It was to be found which of 11 crystals that contain hydrogen reaches a static permittivity of 4, within 1. For this, the candidates were calculated one at a time with PBEsol, using VASP.

Earlier calculations have already provided the band gap of every candidate. These values are listed here:

| candidate | band gap (eV) |
|---|---|
| Na2InH4ClO4 (P4/nmm) | 3.3 |
| KNaPdH4 (I-4m2) | 2.3 |
| Mg4H3F5 (Imm2) | 5.0 |
| YInH6O6 (P-6) | 3.0 |
| Li4AsH (I4_1/a) | 0.9 |
| Li2HClO (Pnma) | 5.2 |
| CaH2 (Pnma) | 2.8 |
| MgH2 (Pnma) | 1.7 |
| K2MgH2F2 (I4/mmm) | 4.5 |
| SrMgFeH6 (F-43m) | 1.4 |
| SrH2 (Pnma) | 2.9 |

Earlier results for crystals that contain hydrogen show that those with a larger band gap mostly have a lower static permittivity, and this was used to guide the choice of candidates.

1. The first candidate taken was MgH2, and its static permittivity came out as 22.
2. Too high a result was obtained, and the next candidate, Li2HClO, was picked for its larger band gap of 5.2 eV. Its result is 4.

The target is met by Li2HClO, which gave 4. The search took two runs.